### Matching a given minimum optical phonon frequency among crystals that contain aluminium

Among 12 crystals that contain aluminium, the one with a minimum optical phonon frequency of 96.27 cm⁻¹, within 7.00 cm⁻¹, is sought. Candidates are calculated one after another with r2SCAN, using VASP. Values of bulk modulus from earlier calculations are available for all candidates and are given below.

```
candidate	bulk modulus (GPa)
Al4SbAs2P (Pmm2)	73
Al2GaSb3 (I-4m2)	55
MgAl4CdO8 (F-43m)	202
ScAlN2 (P4/mmm)	232
Al3AsP2 (I-4m2)	86
AlIn2AsP2 (P3m1)	71
AlInBi2 (P-4m2)	40
Al2Ni (I4/mmm)	140
ScAl3 (Cu3Au type)	94
AlBSbP (P3m1)	93
Ti3AlC (Pm-3m)	162
AlGaO3 (R3c)	245
```

In selecting candidates, use was made of the observation that crystals that contain aluminium with a higher bulk modulus mostly have a higher minimum optical phonon frequency, according to earlier results. The first candidate is MgAl4CdO8, with a calculated minimum optical phonon frequency of 175.16 cm⁻¹. To lower the result, a candidate with a lower bulk modulus is selected: Al2Ni (140 GPa), giving 210.42 cm⁻¹. The calculation for Al2Ni moved the result away from the target, in contradiction to the rule of thumb. The bulk modulus alone does not decide the outcome, and further candidates are calculated. Since the result is too high, AlInBi2 is chosen next for its lower bulk modulus of 40 GPa. Its calculated value is 34.93 cm⁻¹. From the last two results, a linear estimate gives a bulk modulus of roughly 75 GPa. The nearest remaining candidate, Al4SbAs2P, has 73 GPa and gives 75.32 cm⁻¹. A linear estimate based on the two most recent results suggests a bulk modulus near 90 GPa. Calculated next is AlBSbP, the nearest remaining at 93 GPa, giving 93.96 cm⁻¹. As the result lies within the tolerance, the search ended with this crystal.